This memo sets out a search among 14 crystals of three elements for a cohesive energy of 2.67 eV/atom within 0.10 eV/atom, calculating one candidate at a time with PBE in the unnamed code.

The mean atomic mass of each candidate is already known and is listed below.

| candidate | structure | mean atomic mass (u) |
|---|---|---|
| CsCaF3 | cubic perovskite | 46 |
| ZrSiO | P4/nmm | 45 |
| HfSeS | P3m1 | 97 |
| ZrGeTe | P4/nmm | 97 |
| CsCdF3 | cubic perovskite | 60 |
| RbCdF3 | cubic perovskite | 51 |
| CsGeBr3 | Pm-3m | 89 |
| ZnSnP2 | I-42d | 62 |
| LiGeN | P6_3mc | 31 |
| ZrSiS | P4/nmm | 50 |
| GeSb2Te4 | R-3m | 118 |
| HfSiO4 | I4_1/amd | 45 |
| In3SbTe2 | Immm | 120 |
| InGaP2 | R3m | 62 |

In crystals of three elements, earlier calculations show the cohesive energy tending to be lower when the mean atomic mass is higher. Candidates are chosen with this in mind. The first calculation, for ZnSnP2, yields 3.02 eV/atom. The value exceeds the target. We therefore moved to CsGeBr3, whose mean atomic mass is higher at 89 u, and obtained 2.84 eV/atom. From the last two results, a linear estimate puts the target at a mean atomic mass of roughly 114 u. Among those left, GeSb2Te4 is nearest with 118 u. It yielded 2.68 eV/atom. This crystal meets the requirement, and no further candidates need checking.